### Which of the films that contain cadmium has the wanted ionisation energy?

We look for an ionisation energy of 5.683 eV, to within 0.020 eV, among 8 films that contain cadmium, calculating the candidates one by one with WC in SIESTA. The geometries were not relaxed in this step, but earlier with PBE. From earlier calculations, the band gap of each candidate is already known, and the table below lists these values.

\begin{tabular}{lrrr}
\hline
candidate & crystal structure & film & band gap (eV) \\
\hline
Mg2ZnCdO4(010) & Cm & 5.1 Å & 1.7 \\
MgZnCdTe3(11-20) & P3m1 & 6.8 Å & 2.0 \\
AlInCdO4(11-20) & R3m & 5.0 Å & 0.8 \\
MgCd4TeS4(100) & I-4m2 & 4.3 Å & 1.8 \\
Cd3Hg2Te4Se(100) & I-4m2 & 9.3 Å & 1.1 \\
MgCd2Te2Se(11-20) & P3m1 & 9.1 Å & 1.8 \\
ZnCdTe2(11-20) & P3m1 & 4.5 Å & 2.7 \\
CdZnS2(11-20) & R3m & 4.0 Å & 2.7 \\
\hline
\end{tabular}

To choose the next candidate, we rely on a trend seen in earlier results for films that contain cadmium: a larger band gap mostly comes with a higher ionisation energy.

The first candidate is MgZnCdTe3(11-20), and its ionisation energy comes out as 5.469 eV. The result is below the target, so we pick a crystal with a larger band gap. ZnCdTe2(11-20), at 2.7 eV, gives 5.694 eV. The value agrees with the target within the tolerance, and the search is complete after two runs.